Candidate by candidate, r2SCAN calculations in VASP test 12 crystals that contain gallium for an effective electron mass within 0.010 mₑ of 0.063 mₑ. The table below shows the band gap of every candidate, taken from earlier calculations.

```
candidate             band gap (eV)
Ga3SbAsP (Cm)                   0.8
AlGa3SbAsP2 (Pm)                0.6
Zn4AlGaAg2Se8 (Amm2)            1.4
ScAl2GaSe6 (R3)                 1.1
Ga2TeSe2 (P1)                   1.6
ZnGa4CdSe8 (C2)                 1.9
AlGaAg2Se4 (I-4)                1.3
Li2AlGaSe4 (Pc)                 3.0
GaIn2As2P (I-4m2)               0.5
Ga6SbAs5 (P31m)                 0.6
AlGaTeSeS (Cc)                  2.3
GaInN2 (P-4m2)                  0.6
```

In earlier results for crystals that contain gallium, candidates whose band gap is larger mostly have an effective electron mass that is larger. This guides which one the search tries. We begin with ZnGa4CdSe8, which gives 0.167 mₑ. Too high. We turn to AlGaAg2Se4, whose band gap is smaller at 1.3 eV, and obtain 0.134 mₑ. To bring the value down, we try Ga3SbAsP, with a band gap of 0.8 eV, which is smaller. It returns 0.063 mₑ. The result meets the target of 0.063 mₑ, so this crystal is the answer.